Let's find which of 11 crystals of space group Pm reaches a minimum direct gap of 1.67 eV, within 0.04 eV. The minimum direct gap of each candidate comes from PBE0@PBE in GPAW 26.7.0, one at a time. Just so it's clear, the relaxation of the structures was done earlier, with PBE+D3(BJ).

Here's the mean atomic mass of each candidate, known before we start.

| candidate | mean atomic mass (u) |
|---|---|
| GeSnSe2S2 | 69 |
| In4Se3S | 91 |
| Bi3SbTe3Se3 | 137 |
| GaIn3Se3S | 85 |
| Mo2SeS3 | 61 |
| NbAlBr2N2 | 51 |
| Al4Se3S | 47 |
| HfSeS | 97 |
| W4SeS7 | 87 |
| GaIn3Se4 | 91 |
| Zr2Se3S3 | 64 |

We can lean on what is known for crystals of space group Pm. There, those with a higher mean atomic mass have mostly shown a smaller minimum direct gap, and this guides the choice.

For the first run we take Al4Se3S and get 2.56 eV. We're over the target, so the next candidate should have a higher mean atomic mass. GaIn3Se3S has 85 u, and it comes out at 1.80 eV. The value is above the target, so we move to In4Se3S, with its higher mean atomic mass of 91 u. It gives 1.69 eV. This result falls within the tolerance, which makes this crystal the one being looked for.